The search covers 13 crystals of space group P-3m1 that contain oxygen, looking for a maximum zone-centre phonon frequency without LO shift of 456 cm⁻¹ give or take 20 cm⁻¹. Each candidate is calculated in turn, with PET-MAD-S 1.6 in UPET 0.3.1.

From earlier calculations, the candidates have the following values of mean nearest-neighbour distance.

```
candidate   mean nearest-neighbour distance (Å)
AlGaAg2O4                                 1.994
MgZnO2                                    2.110
Ba3TiSn2O9                                2.189
W2MoO9                                    1.893
NaLiNb2O4                                 2.158
V2In4O7                                   1.972
GaTlAg2O4                                 2.091
Zr4Mo2NO                                  2.448
NaLiTa2O4                                 2.153
NaLiV2O4                                  2.036
La2O3                                     2.427
Ba3HfSn2O9                                2.240
GaInAg2O4                                 2.081
```

Earlier results for crystals of space group P-3m1 that contain oxygen show that those with a larger mean nearest-neighbour distance mostly have a lower maximum zone-centre phonon frequency without LO shift. This guides the choice here, though the rule is drawn from crystals of space group P-3m1 that contain oxygen only.

Ba3TiSn2O9 is calculated first and gives 746 cm⁻¹. Above the target, so the search moves to a larger mean nearest-neighbour distance. La2O3, with 2.427 Å, gives 444 cm⁻¹. This crystal is the one sought. The search is complete after two runs.